Finding a target shear modulus within crystals that contain copper

The question is which of 9 crystals that contain copper reaches a shear modulus of 46.6 GPa, within 1.0 GPa. I compute the candidates one by one with r2SCAN+D3(BJ) in the unnamed code.

For each candidate, the formation energy is available from earlier calculations:

```
candidate	formation energy (eV/atom)
MgCuBi (half-Heusler)	-0.15
LiCuS (half-Heusler)	-0.90
LuInCu2O4 (P-3m1)	-1.95
GaInCu2O4 (P-3m1)	-1.37
CuH12C4N20Cl2 (P4nc)	-0.06
CuH12C4Br2N20 (P4nc)	-0.04
ScInCu2O4 (P-3m1)	-1.96
CuH12C4N20F2 (P4nc)	-0.14
AlInCu2O4 (P-3m1)	-1.70
```

For crystals that contain copper, a higher formation energy has mostly gone with a lower shear modulus in earlier results, and this guided my choice.

1. My first calculation is for MgCuBi and gives 36.4 GPa.
2. That is too low, so I take a crystal with a lower formation energy next: LiCuS, with -0.90 eV/atom. It gives 46.9 GPa.

This is the crystal I was looking for.